# Which of the films that contain selenium meets an electron affinity target

Of 14 films that contain selenium, which reaches an electron affinity of 4.139 eV (tolerance 0.070 eV)? Each candidate is calculated in turn with PBE in SIESTA. The crystal structures were relaxed beforehand with PBEsol.

Band gap of each candidate, from earlier calculations:

```
candidate	crystal structure	film	band gap (eV)
Zr3Sn3Se2S10(110)	–	8 Å, Se at the surface	0.717
Al6SeC3S2(10-10)	P31m	10.4 Å	1.546
Pb5SeS4(11-20)	R-3m	8.4 Å	1.237
Ba2Bi2Se3O2(010)	C2/m	8.3 Å	1.543
SnSe(110)	rock salt	8.4 Å	0.701
Zn3Hg2SeS4(11-20)	R3m	4.0 Å	2.500
Zn2SeS(010)	Cm	7.8 Å	2.642
Ga2Se3(010)	Cc	17.5 Å	1.363
HgPb3Te3Se(010)	Amm2	18.2 Å	0.595
Zn2HgTe2Se(11-20)	P3m1	8.6 Å	1.607
PdPtSe4(010)	P2_1/c	5.9 Å	0.988
Pb3Te2Se(001)	Immm	20.1 Å	0.165
CdCu2GeSe4(100)	I-42m	14.3 Å	0.641
Pb2SeS(11-20)	R-3m	4.2 Å	1.679
```

Earlier results for films that contain selenium show that a larger band gap mostly goes with a smaller electron affinity. This guides the choice of the next candidate.

First candidate: Ba2Bi2Se3O2(010), with an electron affinity of 2.667 eV.

A smaller band gap should raise the result. Candidate Pb3Te2Se(001) (0.165 eV) gives 4.263 eV.

The result is too high. The next candidate is HgPb3Te3Se(010), with a larger band gap of 0.595 eV. It gives 3.889 eV.

No crystal found. The results and the search rule place the band gap of the wanted crystal between 0.165 eV and 0.595 eV. None of the remaining untried candidates lies in that interval. Nearest value: 4.263 eV, for Pb3Te2Se(001).